Using the unnamed code and PBE, we look for the uniaxial strain along z at which the calculated volume per atom of MgTe (zinc blende) equals 35.5 Å³, allowing a deviation of 0.1 Å³. For this task, the runs have been set up at -3, -2.5, -2, -1.5, -1, -0.5, 0, +0.5, +1, +1.5, +2, +2.5 and +3 % and at no other settings.

Our first run is at −3 %, and it comes out at 33.4 Å³. Our current result is too low, and we know that stretching a crystal usually gives it more volume. This tells us which side of the range to search, and the next run, with −0.5 %, gives 34.3 Å³. A linear estimate from the last two runs puts the target at roughly +2.83 %. The nearest setting available is +3 %, which gives 35.5 Å³. This lies within the tolerance of the target, so the search ends here.